## Target lattice parameter a: a search over crystals of space group Pa-3

Target: a lattice parameter a of 6.20 Å, within 0.04 Å, among 11 crystals of space group Pa-3. Candidates are computed one by one using rev-vdW-DF2 in Quantum ESPRESSO 7.5. Candidates and their mean atomic mass, known beforehand:

```
candidate,mean atomic mass (u)
PdSe2,88.1
NbTe2,116.0
ReTe2,147.1
GaSb,95.7
WS2,82.7
P,31.0
RuSe2,86.3
WSe2,113.9
RuS2,55.1
CoTe2,104.7
PdTe2,120.5
```

Earlier results for crystals of space group Pa-3 show that those with a higher mean atomic mass mostly have a larger lattice parameter a, which guides the choice.

We start with PdTe2, which gives 6.67 Å. Since the value is too high, we pick PdSe2 with its lower mean atomic mass (88.1 u) and obtain 6.23 Å. That is within tolerance. This crystal is the one looked for, and the search ends.